Using G0W0@PBE in VASP, we search for the strain along [111] under uniaxial stress at which CdS (zinc blende) has a band gap of 1.89 eV, to within 0.01 eV. Prior to these calculations, the structures were relaxed with PBEsol. Calculations are available only at 0, +1.2, +2.4 and +3.6 %.

We begin at 0 %, which gives 1.93 eV. The first run sat at the edge of the available settings and exceeded the target. The search therefore moved inward to +1.2 %, where the result was 1.89 eV. The result meets the target of 1.89 eV within the tolerance, ending the search after two runs.